# Locating a target degree of spin polarisation near the Fermi level within crystals of space group I4/mmm

Objective: identify which of 13 crystals of space group I4/mmm has a degree of spin polarisation near the Fermi level of 69.93 %, within 3.00 %. The degree of spin polarisation near the Fermi level is calculated for one candidate at a time with PBE in SIESTA. Table: volume per atom of each candidate, taken from earlier calculations.

| candidate | volume per atom (Å³) |
|---|---|
| CoCu2 | 11.613 |
| Sr2RuO4 | 13.968 |
| Sr2IrS2O2 | 18.058 |
| CaMnSb2 | 25.606 |
| Sr2RhS2O2 | 18.058 |
| Ca2RuO4 | 12.836 |
| Fe4CoPt3 | 13.454 |
| Co2NiCu | 11.133 |
| VPt3 | 14.956 |
| Sr2VO4 | 13.418 |
| La2NiO4 | 14.554 |
| AlCo2Ni | 11.478 |
| Co | 11.103 |

Earlier results for crystals of space group I4/mmm show that those with a larger volume per atom mostly have a lower degree of spin polarisation near the Fermi level. This guides the choice of candidates.

The first candidate is Sr2RuO4. Its degree of spin polarisation near the Fermi level is 12.21 %. Since the value falls short of the target, the search moves to a smaller volume per atom. Co, at 11.103 Å³, gives 79.52 %. From a linear estimate, the target corresponds to a volume per atom near 11.511 Å³. AlCo2Ni, with 11.478 Å³, is the nearest remaining choice and gives 71.30 %. This crystal is the one sought, and the search ends.